### Finding the share of Ag replaced by Cu at which ScAg (CsCl type) reaches a target Young's modulus

The target for ScAg (CsCl type) is a Young's modulus of 113.40 GPa, within 1.00 GPa. The setting to find is the share of Ag replaced by Cu, and PBEsol calculations in VASP are used for it. Keep in mind that runs are restricted to 25, 50, 75 and 100 %.

Run one is at 50 % and yields 95.74 GPa. That is too low. One run alone does not tell which way to go, so the next is at 100 %. It gives 112.76 GPa. That matches 113.40 GPa within the tolerance, so no more runs are needed.